A search of crystals of space group I-42d that contain selenium for a given minimum direct gap

The task is to find, among 8 crystals of space group I-42d that contain selenium, one with a minimum direct gap of 2.7 eV, within 0.1 eV. Candidates are calculated one by one with r2SCAN in GPAW 26.7.0. Structure relaxation was done separately, with PBEsol. Already known for all candidates is the mean atomic mass, listed here:

```
candidate  mean atomic mass (u)
NaGaSe2                    62.7
KGaSe2                     66.7
AlCuSe2                    62.1
LiGaSe2                    58.7
GaAgSe2                    83.9
GeSe2                      76.9
CuAsSe2                    74.1
InAgSe2                    95.2
```

Among crystals of space group I-42d that contain selenium, those with a higher mean atomic mass mostly have a smaller minimum direct gap. We use this trend to choose the next candidate.

For the first candidate, NaGaSe2, the minimum direct gap is 2.4 eV.

Since the result is too low, the next choice is LiGaSe2, with a lower mean atomic mass of 58.7 u. The calculation gives 2.7 eV.

The result matches the target within the tolerance. The search ends with this crystal after two runs.